The density of CsPbBr3 (cubic perovskite) should come to 4.540 g/cm³ (tolerance 0.005 g/cm³). The share of Br replaced by I is varied, and each setting is calculated with PBE in VASP 6.6.1. Calculations are limited to 0, 33.3, 66.7 and 100 %.

First run at 100 %: 4.550 g/cm³. First run used the outermost setting, and the value was too high. That leaves settings on one side only. Next: 66.7 %, which gives 4.525 g/cm³. Neighbouring settings 66.7 % and 100 % bracket 4.540 g/cm³, and neither result is within the tolerance. So no setting is found. 100 % comes closest with 4.550 g/cm³. Interpolating linearly gives about 87 % for the target.